Among 11 films that contain lead, we looked for one with an electron affinity of 3.96 eV, within 0.05 eV. The electron affinity was calculated with PBEsol in GPAW, candidate by candidate. The geometries came from an earlier relaxation with r2SCAN.

The table shows the band gap of the candidates, as found in earlier calculations.

| candidate | crystal structure | film | band gap (eV) |
|---|---|---|---|
| Pb2SeS(110) | P4/mmm | 12.0 Å | 1.181 |
| MgPb2Te2Se(110) | I4mm | 12.6 Å | 0.529 |
| PbSO3(010) | P2_1/m | 5.3 Å | 3.259 |
| PbO2(001) | rutile | 3.4 Å | 1.259 |
| Pb2TeS(11-20) | R-3m | 8.9 Å | 1.109 |
| HgPbS2(11-20) | R3m | 8.2 Å | 1.333 |
| PbSnS2(010) | Amm2 | 10.3 Å | 0.881 |
| PbHBrO(100) | Pnma | 7.3 Å | 2.808 |
| Pb4TeSe2S(001) | C2/m | 21.3 Å | 0.628 |
| Pb3Se2S(010) | Immm | 6.0 Å | 1.382 |
| GePb2C(11-20) | R3m | 4.0 Å | 0.470 |

The choice followed earlier results for films that contain lead. In these, the electron affinity was mostly smaller where the band gap was larger.

First came Pb2TeS(11-20). Its electron affinity was 3.59 eV.

Below the target. A crystal with a smaller band gap was needed. We took PbSnS2(010) (0.881 eV), which gave 3.93 eV.

This crystal met the target of 3.96 eV. The search ended.